The question here is at which strain along [0001] under uniaxial stress the minimum direct gap of CrSi2 (P6_422) reaches 0.580 eV, within 0.006 eV. Calculations with PBEsol in the unnamed code are used to answer it. Within this work, runs are possible at -1.2, 0, +1.2 and +2.4 % and at no other settings.

With +2.4 % as the first setting, the result is 0.591 eV.
A value that is too high at an end of the range leaves just one direction to go. So the search moves to +1.2 %. This run gives 0.560 eV.
Between the neighbouring settings +1.2 % and +2.4 %, the results bracket the target of 0.580 eV without either falling inside the tolerance. The search therefore finds no suitable setting. Closest is +2.4 %, which gives 0.591 eV, and a straight line between the two results meets the target at about +2.0 %.